Exercise: the density of TiTl2AgF6 (Fm-3m) as a function of the biaxial strain in the (001) plane

Problem: at which biaxial strain in the (001) plane does the density of TiTl2AgF6 (Fm-3m) reach 6.03 g/cm³, within 0.01 g/cm³? We answer this with PBE calculations in GPAW. Calculations are available only at the following settings: 0, +0.5, +1 and +1.5 %.

The first run, at 0 %, gives 6.06 g/cm³. The value so far is too high. Because stretching a crystal usually lowers its density, the next setting should lie on the side this indicates, so we try +1 %. It gives 6.00 g/cm³.

Drawing a straight line through the last two points gives an estimate of about +0.50 %. We run the nearest setting, +0.5 %, and get 6.03 g/cm³. Since this result is within the tolerance of the target, no further run is needed.